Finding a crystal with a set density among crystals of space group P4/mmm

Among 11 crystals of space group P4/mmm, we looked for a density of 2.4 g/cm³ to within 0.2 g/cm³, calculating one candidate at a time with PBE in VASP. We used the known mean atomic mass of the candidates, listed here.

\begin{tabular}{lr}
\hline
candidate & mean atomic mass (u) \\
\hline
ZrAg4Se3 & 95 \\
InFe2B & 59 \\
Nb2Sn2S & 91 \\
Mg2Ge2N & 42 \\
GeSnTe2 & 112 \\
La2AlF & 81 \\
Zr2SF & 58 \\
Li3ZrN2 & 23 \\
Tl2S3 & 101 \\
MgRe & 105 \\
TaAl5N6 & 33 \\
\hline
\end{tabular}

We used a trend from earlier results for crystals of space group P4/mmm: those with a higher mean atomic mass mostly have a higher density.

1. The first candidate was InFe2B, and its density came out as 6.8 g/cm³.
2. Since the result was too high, we chose Li3ZrN2, with a lower mean atomic mass (23 u). Its result was 2.4 g/cm³.

It was within the tolerance, so this crystal was the one sought and the search stopped.